Which share of Zn replaced by Cd gives MgZn2O3 (Cm) the wanted volume per atom

LDA calculations in VASP are used to find at which share of Zn replaced by Cd the volume per atom of MgZn2O3 (Cm) equals 12.762 Å³, within 0.100 Å³. Calculations can be carried out only at the following settings: 0, 25, 50, 75 and 100 %.

At 0 %, the first run gives 11.456 Å³. Because the opening run used the extreme setting and fell short of the target, the remaining options all lie on one side of it. Next in line is 25 %, with a result of 12.100 Å³. From a linear estimate through the last two runs, the target lies near 51 %. The run at 50 %, the closest available, gives 12.733 Å³. The search is complete, since this value is within the tolerance.